### Search among films that contain silicon for a target minimum direct gap

Calculations with PBEsol in VASP are made for one candidate after another, to find which of 11 films that contain silicon has a minimum direct gap of 0.40 eV within 0.10 eV.

Values of mean nearest-neighbour distance from prior calculations are available for all candidates:

```
candidate       crystal structure                    film  mean nearest-neighbour distance (Å)
ScAlSi2O7(001)                  –  9 Å, Sc at the surface                                 1.66
ZrSiO4(110)              I4_1/amd                   9.4 Å                                 1.72
Mg4SiGe(11-20)               R-3m                   4.5 Å                                 2.68
MgSiN2(010)                Pna2_1                  12.9 Å                                 1.80
HfSiO4(100)                P4/nbm                   7.5 Å                                 1.74
HfSiC2(11-20)                P3m1                   8.3 Å                                 1.94
Si9C(100)                    Imm2                   3.7 Å                                 2.09
Si4C(100)                   I-4m2                   3.5 Å                                 2.03
ZnSiO3(001)                  C2/m                  11.0 Å                                 1.77
Mg2SiO4(010)                 Pbam                   8.8 Å                                 1.84
SiGeSn2O8(100)               Cmm2                   9.6 Å                                 1.85
```

Previous calculations on films that contain silicon show a tendency for the minimum direct gap to be smaller when the mean nearest-neighbour distance is larger, and this informs the selection.

1. For the first candidate, ScAlSi2O7(001), the minimum direct gap is found to be 2.35 eV.
2. As the value is above the target, Si4C(100) is tried next, having a larger mean nearest-neighbour distance (2.03 Å). It yields 0.44 eV.

This crystal is the one sought, and the search ends here.